We look for the pressure at which the volume per atom of MgZn2O3 (P6_3mc) reaches 11.92 Å³, within 0.05 Å³, and answer this with PW91 calculations in SIESTA. At present the workflow accepts just the settings 0, 3, 6 and 12 GPa.

The first result is 12.20 Å³, at 0 GPa. The current value is too high, and pressure lowers the volume per atom. The next run therefore uses 6 GPa and returns 11.69 Å³. A linear estimate from the last two runs puts the target near 3.3 GPa. We run the nearest available setting, 3 GPa, and get 11.93 Å³. That meets the tolerance, and the search for 11.92 Å³ ends here.